## Finding the biaxial strain in the (100) plane that gives Sn3TeSe2 (I4/mmm) a chosen strain normal to the plane

Calculations with PET-MAD-S 1.6 in UPET 0.3.1 are used to find the biaxial strain in the (100) plane at which the strain normal to the plane of Sn3TeSe2 (I4/mmm) comes to -1.419 %, within 0.200 %. Runs are possible at -2, -1, +1 and +2 %, and not at any setting in between.

Starting at +1 %, the calculation gives -0.764 %. Here the value is too high, and a crystal that is stretched in a plane usually gets thinner across it. This points to +2 % as the next setting, which yields -1.506 %. The target, -1.419 %, is reached within the tolerance, so the search ends.